# Searching point defects in crystals that contain gallium for a given substitution energy

Which of these 12 point defects in crystals that contain gallium has a substitution energy of 0.49 eV, within 0.10 eV? We calculate the substitution energy one candidate at a time with r2SCAN in the unnamed plane-wave code. Earlier calculations give the change in volume per atom of each candidate. The table below lists them.

| candidate | crystal structure | defect | change in volume (%) |
|---|---|---|---|
| Cr3Ga | Pm-3n | V-doped, cell of 32 atoms | 0.492 |
| AlGaBAs3 | P3m1 | In-doped, cell of 54 atoms | 0.993 |
| Sc2GaInO6 | R3 | Sn-doped, cell of 40 atoms | 2.332 |
| Ga4Sb2AsP | Pm | Se-doped, cell of 32 atoms | 1.677 |
| Ga6In2Sb3As5 | P3m1 | Se-doped, cell of 48 atoms | −0.578 |
| GaCuHg2Se4 | I-42m | Cd-doped, cell of 32 atoms | −0.117 |
| Ga4SnSb2Se | I-42m | Bi-doped, cell of 40 atoms | 0.531 |
| GaP | zinc blende | Sb-doped, cell of 54 atoms | 1.387 |
| Ga4SnSb2Te | I-42m | As-doped, cell of 32 atoms | −1.994 |
| ZnGa2O4 | spinel | Bi-doped, cell of 28 atoms | 6.743 |
| GaN | zinc blende | F-doped, cell of 32 atoms | 1.642 |
| Al4GaSb5 | Imm2 | S-doped, cell of 30 atoms | −1.689 |

Among point defects in crystals that contain gallium, a larger change in volume per atom has mostly gone with a higher substitution energy in earlier results. That guides which candidate we try. For As-doped Ga4SnSb2Te, the first candidate, the substitution energy is 0.33 eV. Below the target, so a larger change in volume per atom is next: S-doped Al4GaSb5 with −1.689 %. Result: 0.07 eV. Against the rule of thumb, S-doped Al4GaSb5 landed further from the target. The change in volume per atom clearly is not the whole story, so we keep going. Since that is too low, we choose Se-doped Ga6In2Sb3As5, with a larger change in volume per atom of −0.578 %, and obtain −0.81 eV. Se-doped Ga6In2Sb3As5 broke the pattern and moved away from the target. Change in volume per atom is only a guide, and we continue the search. Since that is too low, we choose Sb-doped GaP, with a larger change in volume per atom of 1.387 %, and obtain 1.19 eV. A straight line through the last two results puts the target at a change in volume per atom of about 0.699 %. The nearest remaining candidate is Bi-doped Ga4SnSb2Se, at 0.531 %, and it gives 0.49 eV. The search stops with this crystal, since it is the one we were looking for.